# Looking for a crystal with a chosen band gap among crystals that contain lead

Among 12 crystals that contain lead, I searched for the one whose band gap is 2.59 eV, with a tolerance of 0.10 eV. I calculated the band gap for each candidate in turn using r2SCAN+rVV10 in the unnamed plane-wave code.

From earlier calculations, I already knew the mean nearest-neighbour distance of each candidate. These values are listed here:

| candidate | structure | mean nearest-neighbour distance (Å) |
|---|---|---|
| SnPb3Te4 | Pm-3m | 3.2271 |
| Cs2MgPbBr6 | Pmm2 | 2.9365 |
| SnPbSe2 | R-3m | 3.0158 |
| YPbPI2 | P-6m2 | 3.0200 |
| BaHf2PbO6 | Imm2 | 2.1631 |
| Li2Nb2PbO7 | I4/mmm | 2.0307 |
| ZrTiPb2O6 | I4mm | 2.0476 |
| SrMgMoPbO6 | I-4 | 2.0678 |
| PbSe | P4/nmm | 2.9676 |
| NbPb2BiO6 | Amm2 | 2.0645 |
| CaSn2PbO6 | P4/mmm | 2.1759 |
| SnPb2I6 | P-3m1 | 3.2189 |

My choice was guided by a trend in earlier results for crystals that contain lead: those with a larger mean nearest-neighbour distance mostly have a smaller band gap.

For BaHf2PbO6, the first candidate, I got a band gap of 4.10 eV.

The value was too high. I therefore picked Cs2MgPbBr6, with a larger mean nearest-neighbour distance of 2.9365 Å, and got 2.34 eV.

The value was too low. I therefore picked CaSn2PbO6, with a smaller mean nearest-neighbour distance of 2.1759 Å, and got 2.55 eV.

That meets the target of 2.59 eV within the tolerance, so this is the crystal I wanted, found after three runs.